Among 9 crystals of space group Cm, we look for one whose bulk modulus comes to 96.1 GPa within 5.0 GPa, calculating the bulk modulus with PET-OMAD-S in UPET for one candidate after another.

For each of the candidates, the volume per atom has been determined in previous calculations. The values are as follows.

```
candidate    volume per atom (Å³)
Nb2MoSi4Ge2                14.552
Si3Ge6Sn2Pb                25.031
GeSn2TeSe3                 26.070
PdWSi                      14.286
TaNbSi2Ge2                 15.189
GaInS3                     21.034
Si2SnC                     17.446
Ga3In3Sb5As                30.377
Ga3InN4                    12.377
```

Earlier results for crystals of space group Cm show that those with a larger volume per atom mostly have a lower bulk modulus. This guides the choice among the candidates.

The first candidate is Ga3InN4, whose bulk modulus comes out as 165.3 GPa. The value is above the target, and the next candidate is therefore GaInS3, whose volume per atom of 21.034 Å³ is larger. Its result is 57.9 GPa. On a linear estimate from the last two results, the target corresponds to a volume per atom of roughly 17.955 Å³. The closest remaining candidate is Si2SnC, at 17.446 Å³, which yields 93.5 GPa. With this value inside the tolerance, the crystal in question has been found.